The aim is a volume per atom of 41.3 Å³ (tolerance 0.1 Å³) for Cs3RbI3Cl (R-3m), to be reached by varying the biaxial strain in the (10-10) plane. Calculations use PBEsol in Quantum ESPRESSO. No setting other than -2, -1, 0, +1 and +2 % can be sampled.

Starting from 0 %, the calculation gives 42.3 Å³. -1 % is chosen next because the value is too high and stretching a crystal usually gives it more volume. This run gives 41.8 Å³.

A linear estimate from the last two points places the target near -2.0 %. We run the closest setting, -2 %, and obtain 41.3 Å³. No further adjustment is required, as this result meets the tolerance.

All runs described above are listed below in the order performed.

\begin{tabular}{lr}
\hline
strain (\%) & volume per atom (Å³) \\
\hline
0 & 42.3 \\
-1 & 41.8 \\
-2 & 41.3 \\
\hline
\end{tabular}